## Identifying a crystal with a target minimum direct gap among crystals of three elements

Which of 12 crystals of three elements has a minimum direct gap of 1.69 eV, within 0.09 eV? We calculated the minimum direct gap with revPBE+D3(BJ) in SIESTA, one candidate at a time. Prior to these calculations, the geometries were relaxed with PBE. Below, each candidate is listed together with its known mean atomic mass.

| candidate | structure | mean atomic mass (u) |
|---|---|---|
| Ga2BAs3 | Imm2 | 62.5 |
| Ge3SnO8 | P3m1 | 38.7 |
| Lu4S3O3 | Cm | 84.4 |
| SnC3O8 | P3m1 | 23.6 |
| Lu4Se3O3 | Cm | 98.5 |
| InHO2 | Pmn2_1 | 37.0 |
| La2CdTe4 | I-42d | 128.7 |
| MgSnO3 | R-3 | 38.2 |
| ZnSiN2 | R-3m | 30.4 |
| Ga4AsP3 | Cm | 55.8 |
| Si3SnO8 | P3m1 | 27.6 |
| MgZnO2 | Pmc2_1 | 30.4 |

For crystals of three elements, earlier results indicate that the minimum direct gap is mostly smaller where the mean atomic mass is higher. The search made use of this relation.

For Lu4S3O3, the first candidate, the calculation yields 2.00 eV. With the value above the target, the search moved to Lu4Se3O3, a crystal with a higher mean atomic mass (98.5 u), which gives 1.78 eV. This agrees with the target of 1.69 eV within the tolerance, so this crystal is the one sought, identified after two runs.